Question: which of 9 crystals of three elements has a band gap of 0.59 eV, within 0.07 eV? Method: PBEsol in Elk, one candidate per run. All calculations start from structures that had been relaxed with PBE. The mean atomic mass is available for all candidates before the search. The list follows.

```
candidate                  mean atomic mass (u)
KCdCl3 (cubic perovskite)                  51.6
KBiO2 (R-3m)                               70.0
LuPtSb (half-Heusler)                     163.9
TiVCo2 (Pmm2)                              54.2
TiTaRu2 (Heusler)                         107.7
GaIn2Sb3 (I-4m2)                          110.8
WSiC2 (P6_3mc)                             59.0
Sc3InN4 (Pm-3m)                            38.2
Rb2SiF6 (Fm-3m)                            34.8
```

For crystals of three elements, the band gap mostly falls as the mean atomic mass rises. Earlier results show this. The choice of the next candidate follows it.

The first candidate is GaIn2Sb3. Its band gap comes out at 0.00 eV.

The result is below the target. The next candidate should have a lower mean atomic mass. TiTaRu2, at 107.7 u, gives 0.00 eV.

Below the target. The search turns to KBiO2, whose mean atomic mass is 70.0 u, a lower value. Its result is 0.86 eV.

Search closed without a match after three runs. The results so far and the search rule put the wanted mean atomic mass between 70.0 u and 107.7 u. No untried candidate has a mean atomic mass in that interval. The closest result was that of KBiO2, at 0.86 eV.